Target lattice parameter c of Zn2CdHgS4 (P3m1): search over pressure

Sought: the pressure at which Zn2CdHgS4 (P3m1) has a lattice parameter c of 13.13 Å, within 0.02 Å. Calculated with PBE in GPAW. The available settings are limited to 0, 2, 4, 6 and 8 GPa.

At 0 GPa the result is 13.32 Å. The value so far is too high. Since pressure usually shortens the lattice parameters, the next run uses 2 GPa, which gives 13.22 Å. A linear estimate through the last two results gives about 3.8 GPa. Nearest available is 4 GPa: 13.14 Å. The result is within the tolerance, and the search stops.